Search over biaxial strain in the (110) plane for a target mean nearest-neighbour distance in TaC (rock salt)

Using AM05 in SIESTA, the biaxial strain in the (110) plane is varied until the mean nearest-neighbour distance of TaC (rock salt) lies within 0.002 Å of 2.194 Å. Runs are possible at -1.5, -1, -0.5 and 0 % only, so the answer has to be one of these settings.

The first run, at -1.5 %, gives 2.183 Å.

The value so far is too low. Since stretching a crystal usually moves its atoms apart, the next setting is -1 %, which gives 2.194 Å.

That result lies close enough to 2.194 Å, so no further run is needed.